## Which biaxial strain in the (001) plane gives GeSnSeS3 (Ima2) the wanted minimum direct gap

This search finds the biaxial strain in the (001) plane that gives GeSnSeS3 (Ima2) a minimum direct gap of 0.34 eV, within 0.01 eV. Each run is an r2SCAN+D3(BJ) calculation in GPAW. The crystal structures were relaxed beforehand with r2SCAN. Only the settings -1.5, 0, +1.5 and +3 % can be computed.

Run one, at 0 %: 0.48 eV. Above the target, and with one run the way to go is unclear. The run at -1.5 % gives 0.54 eV.

The linear estimate from the last two runs is about +3.5 %. The closest setting available is +3 %, which gives 0.34 eV. That result meets the target of 0.34 eV within the tolerance. The search stops after three runs.

The runs, in the order performed, are as follows.

```
strain (%)  minimum direct gap (eV)
0                              0.48
-1.5                           0.54
3                              0.34
```